## A target bulk modulus among crystals that contain palladium

Here the target is a bulk modulus of 88.98 GPa, within 4.00 GPa. There are 11 crystals that contain palladium to choose from. We work through them one at a time with PET-OMat-S in UPET 0.3.1.

From earlier calculations we have the mean nearest-neighbour distance of all candidates. The table lists them.

| candidate | structure | mean nearest-neighbour distance (Å) |
|---|---|---|
| Ca2MgHgPd | Imm2 | 2.9383 |
| NiPdPt6Si8 | Cm | 2.4086 |
| MnPd4 | I4/mmm | 2.7128 |
| LaPdSb2 | P4/nmm | 2.9975 |
| Mn2Fe2Co10NiPd | I4/mmm | 2.4947 |
| FeNiPdPt | P2/m | 2.6294 |
| Mn3Ni2Pd | P2/m | 2.5391 |
| Fe2PdRu | Pmmm | 2.5591 |
| NiPdGe4 | R-3m | 2.5126 |
| Mn4Fe3Pd3Pt2 | P2/m | 2.6682 |
| Ni3PdPt2SiGe2 | Pm | 2.3773 |

Among crystals that contain palladium, a larger mean nearest-neighbour distance mostly goes with a lower bulk modulus. We use this to choose the next candidate.

Start with Fe2PdRu. The calculated bulk modulus is 120.25 GPa. Too high. The next candidate should have a larger mean nearest-neighbour distance. We take Mn4Fe3Pd3Pt2 (2.6682 Å), which gives 108.49 GPa. This is above the target. Next comes Ca2MgHgPd, whose mean nearest-neighbour distance is larger: 2.9383 Å. It gives 42.40 GPa. Drawing a straight line through the last two results suggests a mean nearest-neighbour distance of about 2.7479 Å. Next is MnPd4, which comes nearest with 2.7128 Å. It returns 86.81 GPa. That matches 88.98 GPa. The search ends after four runs.